### Minimum direct gap of Al4GaSb5 (Cm) as a function of biaxial strain in the (100) plane

At which biaxial strain in the (100) plane does the minimum direct gap of Al4GaSb5 (Cm) reach 0.89 eV, within 0.02 eV? Calculations with LDA in CP2K answer this question. The crystal structures were relaxed with PBE before these calculations. Runs are restricted to -2.4, -1.2, 0, +1.2 and +2.4 %, and no intermediate settings can be computed.

Starting at 0 %, the calculation yields 0.82 eV. This is below the target, and one run does not show which way to go, so a second run is made at +2.4 %. It gives 0.42 eV. Wrong direction. Going to the other side, to −2.4 %, gives 0.92 eV. The results at −2.4 % and 0 % lie on either side of the target. The run at −1.2 % in between yields 0.88 eV. Since the result falls within the tolerance of the target, the search ends.